This section identifies which of 13 crystals that contain carbon reaches an elastic constant C44 of 184.9 GPa to within 7.0 GPa. Each candidate is calculated in turn with PBEsol in the unnamed plane-wave code.

Values of formation energy for all candidates, known from earlier calculations, are collected in the table below.

\begin{tabular}{lr}
\hline
candidate & formation energy (eV/atom) \\
\hline
Zr4C3N (Pm-3m) & -1.225 \\
TiTa2NbC4 (I-4m2) & -0.775 \\
Ta2Nb2C3 (R3m) & -0.615 \\
HfTa2C3 (P-3m1) & -0.822 \\
NbWC (P3m1) & -0.355 \\
WGeC2 (P3m1) & 0.593 \\
Nb3P2C (R32) & -0.625 \\
Hf2NbC2N (P3m1) & -1.150 \\
Ta2CS (R-3m) & -0.772 \\
ZrHfC (R3m) & -0.702 \\
HfTa2CN2 (P3m1) & -1.155 \\
YB2C2 (P4/mbm) & -0.502 \\
VWPC (R3m) & -0.388 \\
\hline
\end{tabular}

The choice of candidates follows a trend from earlier results for crystals that contain carbon: a higher formation energy mostly comes with a lower elastic constant C44.

We start with Ta2Nb2C3, which gives 122.5 GPa.

Being below the target, the result calls for a lower formation energy. The next candidate, Hf2NbC2N at -1.150 eV/atom, gives 214.4 GPa.

A straight line through the two most recent results meets the target at a formation energy near -0.978 eV/atom. The nearest remaining candidate, HfTa2C3 with -0.822 eV/atom, gives 259.7 GPa.

Against the rule of thumb, HfTa2C3 leads away from the target, indicating that the formation energy alone does not decide the result. We continue the search. Since the result exceeds the target, the next candidate has a higher formation energy. This is Nb3P2C (-0.625 eV/atom), which gives 134.7 GPa.

A straight line through the last two results puts the target at a formation energy of about -0.704 eV/atom. Of the remaining candidates, ZrHfC comes nearest (-0.702 eV/atom), and it gives 50.0 GPa.

The result for ZrHfC moved away from the target, against the rule of thumb, so the formation energy is not the only factor. The search continues. To raise the result, we select TiTa2NbC4, with a lower formation energy of -0.775 eV/atom. Its value is 189.8 GPa.

This crystal meets the target, and no further candidates are examined.